Calculations with PET-OMAD-S+D3(BJ) in UPET are used to find a suitable biaxial strain in the (0001) plane for InAlN2 (R3m). The target is a volume per atom of 12.97 Å³. The tolerance is 0.06 Å³. The available settings are limited to -3, -1.5, 0, +1.5 and +3 %.

Run one uses 0 %. It yields 12.67 Å³. The value so far is too low. Since stretching a crystal usually gives it more volume, the next setting is taken from the side this points to. That setting is +1.5 %. It gives 12.94 Å³. This value lies within the tolerance. The search is complete after two runs.